Tuning the volume per atom of FeNi (P4/mmm) through the biaxial strain in the (001) plane

Which biaxial strain in the (001) plane puts the volume per atom of FeNi (P4/mmm) at 11.441 Å³, allowing 0.010 Å³ either way? Runs with PBE in GPAW provide the answer. Runs were possible at a fixed set of values, namely -1, -0.5, 0, +0.5 and +1 %.

We start at 0 %. The result is 11.361 Å³. So far the value is too low. Physics tells us that stretching a crystal usually gives it more volume. That points the search toward +1 %. The run there gives 11.474 Å³.

Following a straight line through the last two points leads to about +0.71 %. The nearest setting on offer is +0.5 %, and it yields 11.417 Å³. The two neighbouring settings +0.5 % and +1 % enclose the target of 11.441 Å³. Yet neither result lands within the tolerance. There is no setting in between to try. The best available is +0.5 %, at 11.417 Å³. A linear estimate places the target near +0.71 %.